To find which of 9 crystals of four elements reaches a transverse speed of sound of 2.47 km/s within 0.06 km/s, we ran SevenNet-l3i5+D3(BJ) calculations in SevenNet, one candidate at a time. From earlier calculations we had the following values of mean nearest-neighbour distance for the candidates.

```
candidate   structure  mean nearest-neighbour distance (Å)
Zr2NiPtGe2      P-4m2                                 2.56
HfZn4SiO8         I-4                                 1.84
Cd3Hg3Se5S       P3m1                                 2.64
BaSrCl2F2        Imma                                 2.74
MgCdGe2O6          R3                                 1.94
HfSiSn2O8        Cmm2                                 1.92
Ca4BiAsO         Cmcm                                 2.63
HfTiPb2O6        P4mm                                 2.06
HfZn2PbO6          R3                                 2.03
```

Earlier results had shown that, for crystals of four elements, the mean nearest-neighbour distance and transverse speed of sound mostly move in opposite directions, a larger mean nearest-neighbour distance going with a lower transverse speed of sound. This informed the choice.

For MgCdGe2O6, the first candidate, the result was 3.45 km/s. Too high. The next candidate, Zr2NiPtGe2, had a larger mean nearest-neighbour distance of 2.56 Å and came out at 2.16 km/s. This was too low, so a crystal with a smaller mean nearest-neighbour distance came next: HfTiPb2O6, whose mean nearest-neighbour distance is 2.06 Å. It gave 2.43 km/s. With 2.43 km/s, HfTiPb2O6 met the target of 2.47 km/s. The search took three runs.